**Finding a crystal with the wanted band gap among crystals that contain mercury**

This search covers 8 crystals that contain mercury. The goal is a band gap of 0.180 eV within 0.040 eV, and we calculate candidates one at a time using PBE+D3 in VASP. For the structures, we relied on a prior relaxation with PBE. The mean atomic mass of each candidate is known beforehand and is shown below.

| candidate | mean atomic mass (u) |
|---|---|
| SrHgPBr (Pmm2) | 99.8 |
| Hg4PbS5 (Imm2) | 117.0 |
| Cd3HgTe4 (Pm) | 131.0 |
| MgHg4Te4Se (I-4) | 141.6 |
| Cd6HgTe7 (R3m) | 126.3 |
| Hg2SnF6 (P-31m) | 70.4 |
| HgPbO2 (Pmma) | 109.9 |
| AgHgAsS3 (Cc) | 79.9 |

Earlier results for crystals that contain mercury show that those with a higher mean atomic mass mostly have a smaller band gap, which helps choose where to look next.

1. We start with MgHg4Te4Se, which gives a band gap of 0.000 eV.
2. That is too low, so a crystal with a lower mean atomic mass is next: Cd3HgTe4, whose mean atomic mass is 131.0 u. It gives 0.197 eV.

This crystal meets the requirement, which finishes the search after two runs.